A crystal of required longitudinal speed of sound, sought among crystals of space group Fm-3m

Candidates are drawn from 13 crystals of space group Fm-3m, and for each in turn the longitudinal speed of sound is calculated with SevenNet-l3i5 in SevenNet. The aim is a value of 1.76 km/s, within 0.20 km/s.

Earlier calculations give the volume per atom of every candidate, as set out in the following table.

| candidate | volume per atom (Å³) |
|---|---|
| BaSrHf2O6 | 14.5 |
| SrTi2PbO6 | 12.4 |
| ZnRePb2O6 | 13.1 |
| Ba2TaGaO6 | 13.6 |
| Ba2TaRuO6 | 13.8 |
| Cs2TaCl6 | 33.7 |
| K2TaSbO6 | 13.0 |
| SrCaSn2O6 | 13.7 |
| Cs2WCl6 | 32.9 |
| AlMo3 | 15.5 |
| Ba2ScHfO6 | 14.9 |
| TiRh7 | 14.3 |
| K2MgZnF6 | 13.7 |

Among crystals of space group Fm-3m, a larger volume per atom has mostly gone with a lower longitudinal speed of sound in earlier results, and the choice is guided by this.

The first candidate is ZnRePb2O6, with a longitudinal speed of sound of 4.30 km/s. With the result above the target, AlMo3 follows, having a volume per atom of 15.5 Å³, which is larger. Its result is 5.66 km/s. The result for AlMo3 moved away from the target, against the rule of thumb, so the volume per atom evidently does not decide the matter alone. With the result above the target, Cs2WCl6 follows, having a volume per atom of 32.9 Å³, which is larger. Its result is 1.95 km/s. As the value meets the target of 1.76 km/s within the tolerance, the search ends with this crystal.